# A screen of crystals of space group P2_1/m that contain sulfur for a given volume per atom

We search among 12 crystals of space group P2_1/m that contain sulfur for one with a volume per atom of 20.01 Å³. A difference of 0.50 Å³ is allowed. Each candidate is calculated in turn with MACE-MPA-0+D3(BJ) in MACE 0.3.16.

The mean atomic mass is already known for every candidate. The table lists it.

| candidate | mean atomic mass (u) |
|---|---|
| Mo2SeS3 | 61 |
| AgSO3 | 38 |
| LaLuS3 | 82 |
| SnSeS | 77 |
| W2SeS3 | 90 |
| ZrS3 | 47 |
| BaSO3 | 43 |
| ZrTiS4 | 45 |
| Sb4Se3S3 | 82 |
| Sb2TeSeS | 96 |
| CuSO3 | 29 |
| SrSO3 | 34 |

We choose the next candidate with a rule from earlier results. For crystals of space group P2_1/m that contain sulfur, the volume per atom is mostly larger when the mean atomic mass is higher. Our first choice is Mo2SeS3. The calculated volume per atom is 18.35 Å³. The result is too low. A crystal with a higher mean atomic mass should help. We choose LaLuS3, at 82 u, and get 24.66 Å³. The value is above the target. Next comes SnSeS, whose mean atomic mass is lower at 77 u. The result is 23.83 Å³. No crystal was found. The wanted mean atomic mass lies between 61 u and 77 u, judging by the results and the rule that guided the search. The untried candidates all fall outside this range. The closest was Mo2SeS3, with 18.35 Å³.